The aim is to find which of 10 crystals of space group Cm that contain phosphorus has a formation energy of −0.11 eV/atom, within 0.02 eV/atom. The formation energy is calculated for one candidate at a time with LDA in SIESTA 5.4.2.

The mean atomic mass of each candidate is already known and is listed below.

```
candidate   mean atomic mass (u)
Ga4Sb2AsP                  78.54
Ga3SbAs2P2                 67.84
Ga4Bi2AsP                 100.34
B2PN                       16.65
AlGa3P4                    45.01
In6Sb2As3P                 99.02
In2PN                      68.66
Ga4BiSbAsP                 89.44
Al2PN                      24.74
Ga2PN                      46.11
```

Earlier results for crystals of space group Cm that contain phosphorus show that a higher mean atomic mass mostly goes with a higher formation energy. This tendency guided the choice of candidates. Starting with In6Sb2As3P, the calculated value is −0.03 eV/atom. To lower the result, a candidate with a lower mean atomic mass is selected: Ga4BiSbAsP (89.44 u), giving −0.13 eV/atom. Its value lies within the tolerance, and it is thus the crystal sought.